We look for the biaxial strain in the (001) plane at which NaAgSe (P4/nmm) has an in-plane stress of 0.6 GPa. A deviation of up to 0.1 GPa is accepted. Each run is an LDA calculation with VASP 6.6.1. Runs can be done at -1.5, -0.75, +0.75 and +1.5 % and nowhere else. Any answer has to come from one of these settings.

Run 1 is at −1.5 % and gives −1.2 GPa. The search stands at a value that is too low. It is known that more stretching needs more tensile stress. Following that, the next setting is −0.75 %. It gives −0.6 GPa.

A straight line through the last two points hits the target near +0.75 %. Running at +0.75 %, the closest setting, gives 0.5 GPa. That is within the tolerance of the target. The search ends here.